Target: a maximum zone-centre phonon frequency without LO shift of 952 cm⁻¹ ± 30 cm⁻¹. Candidates: 13 crystals of three elements. Method: PET-MAD-S 1.6+D3(BJ), UPET 0.3.1, one candidate per run.

The table below lists the mean nearest-neighbour distance of each candidate, taken from earlier calculations.

| candidate | mean nearest-neighbour distance (Å) |
|---|---|
| LiTaO3 (R3c) | 1.929 |
| PdPtTe4 (P2_1/c) | 2.743 |
| CdHgCl4 (P-4m2) | 2.533 |
| InAlN2 (R-3m) | 2.129 |
| Ga3In2N5 (I-4m2) | 1.996 |
| ZrHfF8 (C222) | 2.104 |
| Hf4SeS7 (P3m1) | 2.551 |
| Al4GaAs5 (Cm) | 2.445 |
| TiSn2S6 (C2/m) | 2.497 |
| TiWO5 (I4mm) | 1.839 |
| Ag4I3Cl (Pm-3m) | 2.989 |
| SiPbN2 (R3m) | 1.881 |
| GaIn3Se4 (P3m1) | 2.601 |

Earlier results for crystals of three elements show that those with a larger mean nearest-neighbour distance mostly have a lower maximum zone-centre phonon frequency without LO shift. This guides the choice of candidates.

The first candidate is TiWO5, and its maximum zone-centre phonon frequency without LO shift comes out at 1031 cm⁻¹. The result exceeds the target. The next candidate therefore has a larger mean nearest-neighbour distance: LiTaO3 (1.929 Å), which gives 913 cm⁻¹. A straight line through the last two results puts the target at a mean nearest-neighbour distance of about 1.899 Å. Of the remaining candidates, SiPbN2 (1.881 Å) comes nearest, and it gives 947 cm⁻¹. That identifies the crystal in question, and the search stops here.